W3Mo3B2P2 (Amm2): the share of Mo replaced by Ta is sought at which the lattice parameter a equals 3.1280 Å within 0.0090 Å. Runs use PBEsol in VASP. Runs are available only at 0, 33.3, 66.7 and 100 %.

Run 1 at 100 % yields 3.2423 Å. Run one sat at the edge of the available settings and came out too high. With one side left to search, 66.7 % is next. Result: 3.1947 Å.

The last two runs, joined by a straight line, put the target near 20 %. The run at 33.3 %, the closest setting available, gives 3.1287 Å. The result lies within tolerance. Total: three runs.